Locating a crystal with a specified mean nearest-neighbour distance among crystals of four elements

Which of the 16 crystals of four elements has a mean nearest-neighbour distance of 2.03 Å, to within 0.03 Å? The mean nearest-neighbour distance is calculated for one candidate at a time with PBE in VASP. For all candidates, the mean atomic mass is available in advance:

| candidate | structure | mean atomic mass (u) |
|---|---|---|
| Mg3Cd2TeS4 | R3m | 55.4 |
| CaMn4Cu3O12 | Im-3 | 32.1 |
| CsLaTi2O6 | P4/mmm | 46.4 |
| TaNbTl6Se8 | P-43m | 133.2 |
| SrRuSO2 | P4/mmm | 50.5 |
| Li2SbH2Cl | Pm | 28.9 |
| AlGa3As3N | Cm | 59.4 |
| TaNb2MoP4 | P-6m2 | 73.3 |
| TiSiSnC | P3m1 | 51.7 |
| AlGa3In2Sb6 | P3m1 | 99.7 |
| Cs2RbYF6 | Fm-3m | 55.4 |
| YGaPbO4 | I4mm | 61.4 |
| Mg2NbAlS6 | R3 | 36.1 |
| GaInB6Sb8 | Amm2 | 76.5 |
| Hf2SiSnO8 | Cmmm | 52.6 |
| Sr2MnFeO6 | Fm-3m | 38.2 |

The choice of candidate is guided by earlier results for crystals of four elements: in these, the mean atomic mass and mean nearest-neighbour distance mostly rise together, so a higher mean atomic mass points to a larger mean nearest-neighbour distance.

The calculation for SrRuSO2, the first candidate, yields a mean nearest-neighbour distance of 2.25 Å. The result lies above the target. We therefore move to a lower mean atomic mass and try Li2SbH2Cl (28.9 u), which gives 2.03 Å. That matches the target within the tolerance, and the search stops.